### Crystals that contain nitrogen: search for a prescribed mean nearest-neighbour distance

This section describes a search among 10 crystals that contain nitrogen for one whose mean nearest-neighbour distance equals 1.7933 Å, within 0.0400 Å. Each candidate is calculated individually with rev-vdW-DF2 in VASP 6.6.1. For all candidates, the mean atomic mass is available in advance. The values are as follows.

\begin{tabular}{lrr}
\hline
candidate & structure & mean atomic mass (u) \\
\hline
GaN5O14 & I-4 & 18.2 \\
GaB2N3 & Amm2 & 22.2 \\
SnPbNF & Amm2 & 89.7 \\
In2PN & P3m1 & 68.7 \\
InB3P2N2 & Cm & 29.7 \\
InAlN2 & Pmma & 42.5 \\
AlB3SbN3 & Imm2 & 27.9 \\
GeSnN2 & P-6m2 & 54.8 \\
SnH4N2F2 & C2/m & 21.0 \\
InCdH2N & P-6m2 & 48.7 \\
\hline
\end{tabular}

For crystals that contain nitrogen, previous results indicate that the mean nearest-neighbour distance is mostly larger where the mean atomic mass is higher. The next candidate is chosen on this basis. The first candidate is GaB2N3, whose mean nearest-neighbour distance comes out as 1.5237 Å. Being below the target, this result points to a crystal with a higher mean atomic mass. InAlN2, whose mean atomic mass is 42.5 u, gives 1.8679 Å. A straight line through the last two results places the target at a mean atomic mass of about 38.1 u. Of the remaining candidates, InB3P2N2 comes closest, at 29.7 u, and gives 1.7820 Å. This crystal meets the criterion, and no further candidates need to be examined.